The aim is to find the biaxial strain in the (0001) plane at which the in-plane stress of Zr2Hf3N5 (R-3m) reaches −6.391 GPa, to within 1.000 GPa. This is answered with PBE calculations in the unnamed code. Runs may be carried out at -2, -1, +1 and +2 %, and at no other settings.

Starting at −2 % yields −9.360 GPa. The value so far is too low. Since more stretching needs more tensile stress, the next setting lies on the side this indicates, and −1 % gives −4.542 GPa. Linear interpolation between the results for −2 % and −1 % reaches the target of −6.391 GPa at about −1.4 %, which is not an available setting. Neither neighbour lies within tolerance, and the nearer result is that of −1 %, at −4.542 GPa.